I look among 9 crystals of space group Pm that contain nitrogen for one with an estimated Vickers hardness of 8.32 GPa, to within 0.50 GPa. Each candidate is calculated in turn with PET-OMAD-S in UPET. For each candidate the formation energy is already known from earlier calculations, as follows.

<table>
<tr><th>candidate</th><th>formation energy (eV/atom)</th></tr>
<tr><td>GaIn3As3N</td><td>-0.0959</td></tr>
<tr><td>Al2In3AsP2N2</td><td>-0.2162</td></tr>
<tr><td>Al2GaB5N8</td><td>-0.9557</td></tr>
<tr><td>Al2Ga2PN3</td><td>-0.7093</td></tr>
<tr><td>Al2GaBP2N2</td><td>-0.5854</td></tr>
<tr><td>AlIn3N4</td><td>-0.3386</td></tr>
<tr><td>GaAl3N4</td><td>-1.2713</td></tr>
<tr><td>Al5GaN6</td><td>-1.3295</td></tr>
<tr><td>In4As2PN</td><td>-0.0539</td></tr>
</table>

Among crystals of space group Pm that contain nitrogen, a higher formation energy has mostly gone with a lower estimated Vickers hardness in earlier results, so I let the formation energy guide my choice.

I start with GaIn3As3N: 4.54 GPa. Below target, so I go to AlIn3N4, with a lower formation energy of -0.3386 eV/atom, and get 9.49 GPa. A straight line through the last two results puts the target at a formation energy of about -0.2812 eV/atom. Of the candidates left, Al2In3AsP2N2 is nearest (-0.2162 eV/atom), and it gives 5.53 GPa. Stopping the search. The rule I followed, together with the results so far, points to a formation energy between -0.3386 eV/atom and -0.2162 eV/atom for the crystal I am after. I have no untried candidate in that window. Of everything I computed, AlIn3N4 came closest, at 9.49 GPa.